## Screening films that contain magnesium by ionisation energy

Problem: which of 12 films that contain magnesium has an ionisation energy of 3.608 eV, within 0.090 eV? The ionisation energy is calculated with r2SCAN+rVV10 in VASP, one candidate at a time. Before these calculations, the structures were relaxed with PBE.

Previous calculations provide the band gap of all candidates. They are collected in the following table.

| candidate | crystal structure | film | band gap (eV) |
|---|---|---|---|
| KMgSb(100) | P4/nmm | 19.4 Å | 1.4 |
| Sr2MgB2O6(100) | C2/m | 4.0 Å | 3.1 |
| MgZnO2(11-20) | P3m1 | 9.9 Å | 2.5 |
| MgO(001) | rock salt | 8.5 Å | 4.1 |
| MgSiO3(0001) | R-3 | 9.1 Å | 4.7 |
| Mg2BeCd2Te5(11-20) | R3m | 9.0 Å | 2.4 |
| MgTi2O5(001) | Cmcm | 5.1 Å | 3.2 |
| MgSiP2(010) | Pna2_1 | 8.1 Å | 1.8 |
| Mg2Sn(111) | antifluorite | 7.9 Å | 0.7 |
| MgZrN2(11-20) | R-3m | 8.0 Å | 1.1 |
| MgZnTe2(11-20) | P3m1 | 6.7 Å | 2.7 |
| MgS(10-10) | P6_3mc | 10.5 Å | 0.7 |

Within films that contain magnesium, earlier results show that candidates with a larger band gap mostly have a higher ionisation energy. The next candidate is chosen accordingly.

The first candidate is Mg2BeCd2Te5(11-20). Its ionisation energy comes out at 5.830 eV. The last result is too high, so the next candidate has a smaller band gap: Mg2Sn(111), with 0.7 eV. It gives 3.647 eV. The result is within the tolerance, so this is the crystal that was looked for.